Target volume per atom of Sr2ZnWO6 (P2_1/c): scan over biaxial strain in the (001) plane

This search looked for the biaxial strain in the (001) plane at which Sr2ZnWO6 (P2_1/c) had a volume per atom of 12.91 Å³, within 0.01 Å³. All runs used PBE in GPAW. Calculations were possible only at -0.75, 0, +0.75 and +1.5 %, so the search was restricted to these settings.

A first run was made at +0.75 %. It gave 12.99 Å³. The result was too high, and it is known that stretching a crystal usually gives it more volume. The search therefore moved to 0 %, which gave 12.90 Å³. This was within the tolerance, and the search ended there. From interpolation between the runs, the setting for exactly 12.91 Å³ was estimated at about +0.083 %.